We searched for the biaxial strain in the (001) plane at which the effective hole mass of HfTiO4 (Cmmm) equals 1.84 mₑ to within 0.01 mₑ. All runs used LDA as implemented in VASP. The calculations are limited to -1.6, -0.8, 0, +0.8 and +1.6 %.

A first calculation at -1.6 % yielded 1.81 mₑ. At the end of the range, the first run fell short of the target. This leaves only settings on one side as candidates. We therefore turn to -0.8 %. It gives 1.84 mₑ. This run, at -0.8 %, gave 1.84 mₑ and met the target. In total, the search took two runs.